Selecting a crystal from indium-doped crystals by its change in volume per atom

Goal: one of 15 indium-doped crystals with a change in volume per atom of 3.713 %, within 0.100 %. Candidates are calculated singly with PBEsol in VASP. For each candidate, the distance to the site's neighbours from earlier calculations is:

| candidate | crystal structure | defect | mean distance to neighbours (Å) |
|---|---|---|---|
| Mg2Cd3Te5 | R3m | In-doped, cell of 30 atoms | 2.920 |
| Ge2SiN4 | spinel | In-doped, cell of 28 atoms | 2.147 |
| MgGePb2N4 | I-4 | In-doped, cell of 32 atoms | 2.157 |
| AlGaO3 | R3c | In-doped, cell of 40 atoms | 2.143 |
| GeFe2O4 | spinel | In-doped, cell of 28 atoms | 2.043 |
| Zn2Al3 | Immm | In-doped, cell of 35 atoms | 2.905 |
| PtBi2 | P31m | In-doped, cell of 27 atoms | 2.766 |
| CdPt3 | Cu3Au type | In-doped, cell of 32 atoms | 2.812 |
| Sc2AgGeN4 | P-6m2 | In-doped, cell of 32 atoms | 2.226 |
| CoNiSi4 | P4/mmm | In-doped, −1% biaxial strain in the (001) plane, cell of 24 atoms | 2.433 |
| SiC | P6_3mc | In-doped, +1% biaxial strain in the (0001) plane, cell of 32 atoms | 2.120 |
| Li2SiO3 | Cmc2_1 | In-doped, cell of 36 atoms | 2.037 |
| CdSnP2 | R3m | In-doped, cell of 28 atoms | 2.537 |
| Mg3ZnGe2O8 | R-3m | In-doped, cell of 28 atoms | 2.028 |
| BaZrB2O6 | R-3 | In-doped, cell of 40 atoms | 2.145 |

Earlier results for indium-doped crystals show that those with a larger distance to the site's neighbours mostly have a smaller value of change in volume per atom. I use this to choose the next candidate.

I start with In-doped BaZrB2O6, which gives 0.865 %. The result is below the target. Next is In-doped Mg3ZnGe2O8, with a smaller distance to the site's neighbours of 2.028 Å, which gives 3.684 %. This is the crystal I was looking for, so the search ends here.